Search for a given elastic constant C44 among crystals of the CsCl type

To find which of 11 crystals of the CsCl type came to an elastic constant C44 of 26 GPa, within 2 GPa, candidates were calculated singly in SIESTA with AM05. The following table lists the mean nearest-neighbour distance of every candidate, as obtained in earlier calculations.

| candidate | mean nearest-neighbour distance (Å) |
|---|---|
| LiAu | 2.65 |
| CsAu | 3.64 |
| NaCd | 3.19 |
| LiAg | 2.70 |
| SrTl | 3.51 |
| FeCo | 2.42 |
| CsI | 3.97 |
| SrCd | 3.45 |
| CsCl | 3.58 |
| ScAg | 2.93 |
| CsBr | 3.73 |

In earlier results for crystals of the CsCl type, those with a larger mean nearest-neighbour distance tended to have a lower elastic constant C44. Candidates were chosen with this in mind.

The calculation for FeCo, the starting candidate, gave 154 GPa. Too high. The search moved to a larger mean nearest-neighbour distance and chose CsI, at 3.97 Å, which gave 6 GPa. Drawing a straight line through the previous two results pointed to a mean nearest-neighbour distance of about 3.76 Å. Among those left, CsBr (3.73 Å) was closest. Its result was 7 GPa. To raise the value, SrTl was calculated next, its mean nearest-neighbour distance being 3.51 Å and thus smaller. The result was 26 GPa. As this crystal met the target of 26 GPa, it was taken as the result of the search.